Which of the 13 crystals of space group P4/mmm reaches a minimum direct gap of 2.889 eV, within 0.100 eV, follows from calculations with PBE in SIESTA 5.4.2, run for one candidate at a time.

The following table gives the formation energy of each candidate from earlier calculations.

```
candidate	formation energy (eV/atom)
Mg4SiGe	-0.20
TiGe2SnO6	-1.56
ScNbPb2O6	-2.41
BaHf2SnO6	-2.97
SrTi2PbO6	-2.84
Zr2HfPb3O9	-2.60
Ca2SO	-2.41
CaMgF4	-3.77
RbCa2Nb3O10	-2.86
Ca2HfSnO6	-2.68
SrPbO2	-2.00
YH2F	-1.62
MgCdS2	-1.01
```

Among crystals of space group P4/mmm, a higher formation energy mostly goes with a smaller minimum direct gap, according to earlier results. The search uses this to choose candidates.

1. Starting with SrPbO2, the search obtains 0.430 eV.
2. That is too low, so the next candidate has a lower formation energy: CaMgF4, with a formation energy of -3.77 eV/atom. It gives 6.180 eV.
3. The last two results, joined by a straight line, point to a formation energy of about -2.76 eV/atom. Ca2HfSnO6 (-2.68 eV/atom) lies nearest and gives 2.875 eV.

The search ends here, after three runs, with this crystal as the answer.